Which biaxial strain in the (0001) plane gives InSe (R3m) a volume per atom of 29.506 Å³? A deviation of up to 0.060 Å³ is accepted. The volume per atom is calculated with rev-vdW-DF2 in VASP 6.6.1. The available settings are -3, -2, -1 and 0 %. No others can be computed.

At 0 %, the result is 29.864 Å³. Current value: too high. Because stretching a crystal usually gives it more volume, we move to -2 %. Result: 29.128 Å³.

By a linear estimate, the target lies at about -1.0 %. The closest available setting is -1 %, and it gives 29.501 Å³. This meets the target, 29.506 Å³, within the tolerance. The search took three runs.